### Sb2Te2Se (R3m): adjusting biaxial strain in the (0001) plane to reach a prescribed strain normal to the plane

At what biaxial strain in the (0001) plane does Sb2Te2Se (R3m) attain a strain normal to the plane of -0.96 %, to within 0.20 %? Calculations with PBE+D3(BJ) in VASP are used to answer this. Within this study, a crystal can be evaluated at -1.6, -0.8, +0.8 and +1.6 % only.

The initial setting is -1.6 %. This gives 1.76 %.

So far the value is too high. It is known that a crystal that is stretched in a plane usually gets thinner across it. The search therefore moves to +0.8 %, and the result is -0.90 %. With this result inside the tolerance, the search is complete after two runs.